# Looking among crystals that contain zirconium for a given formation energy

Among 10 crystals that contain zirconium, we look for one with a formation energy of -2.21 eV/atom, to within 0.10 eV/atom. Each candidate is calculated in turn with PBEsol, using VASP. From earlier calculations we already know the volume per atom of every candidate. They are collected here.

```
candidate,structure,volume per atom (Å³)
CaZrSeO2,P4/mmm,18.1
Zr2HfGeO8,I-4,10.8
Zr2NO,R-3m,11.8
ZrHf5C2,C2,17.7
Zr2AlRh4Pb,R-3m,16.5
ZrSn3O8,Immm,12.4
ZrHf3Si4S4,I4mm,16.3
Zr5HfSi2O16,I-4m2,10.4
Zr4NbN5,Immm,11.5
ZrHf2SiO8,P-42m,10.3
```

In earlier results for crystals that contain zirconium, the volume per atom and the formation energy mostly rise together: a larger volume per atom tends to come with a higher formation energy. This informs which candidate we take. We start with ZrHf2SiO8, which gives -3.43 eV/atom. We are below the target, so we move to a larger volume per atom and take ZrSn3O8 (12.4 Å³). The result is -2.18 eV/atom. This is the crystal we were looking for, and the search ends here.